This section searches 11 crystals that contain nitrogen for a shear modulus of 93.4 GPa, with a tolerance of 7.0 GPa. The shear modulus of each candidate is computed in turn with UPET 0.3.1 at the PET-OMat-S level. From earlier calculations, the formation energy of each candidate is known. The values are given in the following table.

```
candidate    structure  formation energy (eV/atom)
Nb4C3N2           C2/m                     -0.4325
TaW3N4           P-3m1                     -0.4780
HfTi2N3         I4/mmm                     -1.7835
Mn9Cu3C2N        P-3m1                     -0.0433
TiTa2NbN4         Pmm2                     -1.2993
Mg4N             Pm-3m                     -0.2001
Nb2CrMoN2       P2_1/m                     -0.6907
TaNbCN            Pma2                     -0.8162
ZrVN2             Pmmn                     -1.3511
Y2Sc2AlInN6         Cm                     -1.2956
Hf2SiN4           Imma                     -1.2325
```

Among crystals that contain nitrogen, a higher formation energy has mostly gone together with a lower shear modulus in earlier results, and the choice was made accordingly. For the first candidate, TaNbCN, the result is 148.0 GPa. The value is above the target, and Mg4N, with a higher formation energy of -0.2001 eV/atom, is tried next. It gives 38.5 GPa. A straight line through the last two results puts the target at a formation energy of about -0.5090 eV/atom. Of the crystals left, TaW3N4 comes nearest, at -0.4780 eV/atom, and gives 205.7 GPa. A straight line through the last two results puts the target at a formation energy of about -0.2913 eV/atom. Of the candidates left, Nb4C3N2 comes nearest, with -0.4325 eV/atom, and it gives 95.3 GPa. This is the crystal being searched for, and the search ends after four runs.